Using PBE in GPAW, we look for the pressure at which the density of Rb2Sn2I3Cl3 (Pmmm) equals 3.69 g/cm³ to within 0.02 g/cm³. Keep in mind that calculations are available only at 0, 0.5, 1 and 2 GPa, so the answer has to be one of these settings.

At 0 GPa, the first calculation yields 3.52 g/cm³. So far the result is too low. Recall that pressure raises the density. Following that, we try 0.5 GPa next and obtain 3.61 g/cm³. The linear estimate through the last two runs is about 0.94 GPa. At 1 GPa, the nearest setting available, the result is 3.70 g/cm³. The target is met within the tolerance, and the search is complete.